The question is which of 9 crystals of space group Pmma has a transverse speed of sound of 1.9 km/s, within 0.1 km/s. The transverse speed of sound is calculated with MACE-MPA-0 in MACE 0.3.16, one candidate at a time. Previously calculated values of the volume per atom are shown below. Each row is one candidate.

| candidate | volume per atom (Å³) |
|---|---|
| SrCaGe2O6 | 11.16 |
| NbAlO4 | 13.58 |
| HfTiGe2 | 17.56 |
| CaPbO2 | 17.13 |
| Y2MnCo2Ni | 15.82 |
| CuRh | 13.21 |
| PdPt3SiGe | 15.26 |
| AgAu3Sn4 | 23.91 |
| ZnCdSnO4 | 13.38 |

Among crystals of space group Pmma, a larger volume per atom usually goes with a lower transverse speed of sound. The search uses this to pick the next candidate.

1. The first crystal tried is NbAlO4, with a transverse speed of sound of 2.6 km/s.
2. The result is above the target. The next candidate should have a larger volume per atom. That is Y2MnCo2Ni, at 15.82 Å³, which gives 2.2 km/s.
3. The last two results, joined by a straight line, suggest a volume per atom of about 17.50 Å³. HfTiGe2 is nearest among those left, at 17.56 Å³. It gives 1.8 km/s.

The result is within the tolerance of the target. This crystal is the answer, found after three runs.